This entry searches 9 crystals of space group Cm for one with a shear modulus of 21.2 GPa, allowing 0.5 GPa. I calculate candidates in turn with SevenNet-l3i5, using SevenNet. Below, the candidates are listed with their volume per atom, taken from earlier calculations.

\begin{tabular}{lr}
\hline
candidate & volume per atom (Å³) \\
\hline
Ga4InSb5 & 30.9 \\
Ga2Co3Sn2 & 16.3 \\
Na4SiGeSO5 & 15.8 \\
Cd6TeSe2S3 & 29.0 \\
Al3GaIn2Sb3As3 & 28.5 \\
MgZn2Cd2HgO6 & 14.8 \\
GaInBiP & 29.5 \\
ZnCd4HgTe3Se3 & 32.1 \\
Bi3Sb5 & 34.1 \\
\hline
\end{tabular}

Earlier results for crystals of space group Cm show that those with a larger volume per atom mostly have a lower shear modulus. This guides the choice of the next candidate. I start with Bi3Sb5, which gives 12.8 GPa. The result is below the target. I turn to a crystal with a smaller volume per atom, Al3GaIn2Sb3As3 (28.5 Å³), which gives 20.7 GPa. So this is the crystal that fits the target of 21.2 GPa. The search ends after two runs.